At which biaxial strain in the (0001) plane does the strain normal to the plane of MoSe2 (P6_3/mmc) reach 1.0 %, within 0.1 %? You answer this with PBE+D3(BJ) calculations in GPAW 26.7.0. Only the settings -2.4, -1.2, +1.2 and +2.4 % are available for runs.

The first run, at -1.2 %, gives 0.5 %.

The current value is too low. From physics we know that a crystal that is stretched in a plane usually gets thinner across it, so -2.4 % is the sensible next choice. It yields 1.0 %.

That meets the target within the tolerance. The search ends here, after two runs.